Here I determine, with MACE-MPA-0 calculations in MACE, the share of S replaced by Se at which ZrTiS4 (Cmmm) has a mean nearest-neighbour distance of 2.578 Å within 0.007 Å. Only the settings 0, 25, 50, 75 and 100 % can be calculated here.

The first run, at 25 %, gives 2.470 Å. Too low so far. Since a single run does not fix the direction, I run at 50 % as well and get 2.507 Å.

From a straight line through the last two points, the target should lie at about 98 %. The closest setting I can use is 100 %, and it gives 2.581 Å. This result is within the tolerance, which ends the search after three runs.